Searching crystals that contain iodine for a target refractive index

This memo tracks a search through 12 crystals that contain iodine for a refractive index of 2.379, within 0.040. Each candidate is run separately with PBE+D3(BJ) in Quantum ESPRESSO.

For each candidate, the band gap from earlier calculations is listed below.

```
candidate	band gap (eV)
BiI3 (R-3)	2.36
BiI3 (P-31m)	2.18
SbAsI6 (R3)	1.87
SbI3 (P-31m)	1.73
CaI2 (P6_3mc)	3.40
LuIO (P4/nmm)	3.20
InSbI3Cl3 (P3)	1.97
CdHgI2Br2 (Pmm2)	1.40
NaI (Cmmm)	2.47
CsI (rock salt)	3.99
AlIO (Pmmn)	2.15
Cd2I3Cl (R-3m)	1.90
```

For crystals that contain iodine, earlier results point to a trend: as the band gap goes up, the refractive index mostly goes down. So a larger band gap suggests a lower refractive index, and we pick accordingly.

1. We start with BiI3 (P-31m). Its refractive index is 2.616.
2. Above target, so on to NaI, where the band gap is larger (2.47 eV). It gives 1.888.
3. The straight line through the two most recent results hits the target at about 2.27 eV in band gap. Nearest remaining is BiI3 (R-3), at 2.36 eV, giving 2.610.

That wraps up the search. Going by the results so far and the rule we used to guide it, the crystal we want should have a band gap between 2.36 eV and 2.47 eV, but none of the untried candidates falls in that range. The closest result was BiI3 (R-3)'s, at 2.610.